We look for the strain along [110] under uniaxial stress that brings the transverse strain of TiAl3 (I4/mmm) to 0.10 %, within 0.02 %, using PBE calculations in GPAW. Only the settings -2, -1, +1 and +2 % are available for calculation.

The search opens at +2 % with a result of -0.22 %.

The value so far is too low. Since a crystal that is stretched in one direction usually shrinks across it, the next run moves to -1 %, which gives 0.11 %.

This result lies close enough to the target of 0.10 %, and the search ends after two runs.